At what strain along [0001] under uniaxial stress does the density of Ge3Sn (P3m1) reach 5.54 g/cm³, within 0.01 g/cm³? This is determined by calculations with LDA in VASP 6.6.1. The runs are restricted to the settings -2.4, -1.2, 0, +1.2 and +2.4 %. Intermediate values cannot be computed.

Starting at +1.2 %, the result is 5.47 g/cm³.

As stretching a crystal usually lowers its density, and the present result is too low, the setting -1.2 % lies on the appropriate side. Its run gives 5.55 g/cm³.

This is within the tolerance, and the search ends here.